Crystals with the half-Heusler structure: search for a crystal with the required minimum optical phonon frequency

Among 13 crystals with the half-Heusler structure, a crystal with a minimum optical phonon frequency of 153.52 cm⁻¹ (tolerance 5.00 cm⁻¹) was sought. Each candidate was calculated in turn with SevenNet-l3i5 in SevenNet.

Earlier calculations had given the following values of mean nearest-neighbour distance for the candidates.

| candidate | mean nearest-neighbour distance (Å) |
|---|---|
| MnNiSb | 2.552 |
| PtSiPb | 2.773 |
| ZrPtGe | 2.689 |
| AlCoAg | 2.567 |
| NiPtSi | 2.397 |
| ThPtSn | 2.954 |
| CoWSi | 2.406 |
| NiMoSi | 2.424 |
| MnHgSi | 2.712 |
| ThNiSn | 2.845 |
| AlInAu | 2.770 |
| AlCoRu | 2.469 |
| ThPdSn | 2.947 |

Earlier results for crystals with the half-Heusler structure showed that those with a larger mean nearest-neighbour distance mostly had a lower minimum optical phonon frequency. This trend was used to choose the next candidate. The search started with ThNiSn, which gave 119.54 cm⁻¹. Since the value fell short of the target, MnHgSi was chosen for its smaller mean nearest-neighbour distance of 2.712 Å. The result was 125.56 cm⁻¹. To bring the value up, a smaller mean nearest-neighbour distance was needed. AlCoAg, at 2.567 Å, was calculated and returned 154.35 cm⁻¹. This crystal matched the requirement, and the search ended after three runs.